**HfVSiGe (Pmm2): biaxial strain in the (001) plane required for a given mean nearest-neighbour distance**

Task: find the biaxial strain in the (001) plane that brings the mean nearest-neighbour distance of HfVSiGe (Pmm2) to 2.6668 Å (tolerance 0.0020 Å). Method: PBE, program: SIESTA 5.4.2. Admissible settings: 0, +1.2, +2.4 and +3.6 %. No intermediate values can be computed.

First run: 0 %, result 2.6514 Å. The last result is too low, and stretching a crystal usually moves its atoms apart. Accordingly, +1.2 % is tried next. It yields 2.6667 Å. The deviation from the target 2.6668 Å is within the tolerance. The search ends here.